Dependence of the change in volume per atom of MgS (rock salt) on pressure

The aim is to find the pressure at which the change in volume per atom of MgS (rock salt) reaches -9.04 %, within 0.40 %. This is determined by calculations with PBEsol in VASP. Runs can be carried out at 3, 6, 9 and 12 GPa and at no other settings.

At 12 GPa, the first calculation yielded -11.23 %. The first run was made at the extreme end of the available settings, and its result was too low. Only settings on one side therefore remain, and 6 GPa was taken next. It gave -6.42 %.

From a straight line through the last two points, the target is expected at approximately 9.3 GPa, so the nearest available setting, 9 GPa, was used next, giving -8.97 %. The target of -9.04 % is thereby met within the tolerance, and the search was stopped.